Which of 14 crystals that contain indium reaches an elastic constant C33 of 89.3 GPa, within 10.0 GPa? We answer this with MACE-MPA-0+D3(BJ) in MACE, calculating one candidate at a time.

Earlier calculations supply these values of the formation energy for the candidates:

| candidate | structure | formation energy (eV/atom) |
|---|---|---|
| LaIn2PO6 | P-3m1 | -1.81 |
| GaInSeS | P-6m2 | -0.56 |
| Y2AlIn2N5 | R-3m | -0.88 |
| In5Sb2AsP2 | R3m | -0.08 |
| Al2GaInSe6 | R3 | -0.63 |
| InAgSe2 | P-4m2 | -0.38 |
| Ga2In2Te3S | R3m | -0.34 |
| Y2ScInN4 | R3m | -1.40 |
| ScAlIn2O6 | P-6m2 | -2.60 |
| Y2Sc4InN7 | I4mm | -1.67 |
| In5AsP4 | I-4m2 | -0.18 |
| ScAlIn2N4 | P-42m | -0.79 |
| LaIn2AsO6 | P-3m1 | -1.95 |
| LaInTe3 | P3m1 | -0.81 |

The search draws on a trend from earlier results: crystals that contain indium with a higher formation energy mostly have a lower elastic constant C33.

1. First, we calculate Y2ScInN4 and obtain 307.0 GPa.
2. The result exceeds the target. We pick In5Sb2AsP2, with a higher formation energy of -0.08 eV/atom, and obtain 86.8 GPa.

This is the crystal the search looks for, so the search stops.